Finding the strain along [100] under uniaxial stress at which ZrS3 (P2_1/m) reaches a set uniaxial stress

Question: which strain along [100] under uniaxial stress gives ZrS3 (P2_1/m) a uniaxial stress of −1.461 GPa, within 0.200 GPa? It is answered by runs with rVV10 in Quantum ESPRESSO 7.5. At settings other than -2, -1, +1 and +2 %, no runs are possible.

At −1 %, the first run gives −1.039 GPa. Known from physics: more stretching needs more tensile stress. With the current value too high, the search moves to −2 % and obtains −2.207 GPa. Between the neighbouring settings −2 % and −1 % the result passes the target of −1.461 GPa, yet both miss the tolerance. So the search ends without a match. −1 % comes closest with −1.039 GPa, and a straight line between the two points gives about −1.4 % for the target.